**Setting the transverse strain of GaInS3 (R-3) by adjusting the strain along [0001] under uniaxial stress**

We want the strain along [0001] under uniaxial stress at which GaInS3 (R-3) has a transverse strain of 0.18 %, give or take 0.04 %, and find it with r2SCAN+D3(BJ) in the unnamed plane-wave code. The set of possible runs is fixed: -1.5, -0.75, +0.75 and +1.5 %.

The search begins with a run at +1.5 %, giving -0.36 %.

The current value is too low. It is known that a crystal that is stretched in one direction usually shrinks across it, so +0.75 % is the sensible next step. The run at +0.75 % gives -0.18 %.

From a straight line through the last two runs, the target should lie near -0.75 %. A run at -0.75 %, the nearest setting on offer, gives 0.19 %.

The result lies within the tolerance, which ends the search after three runs.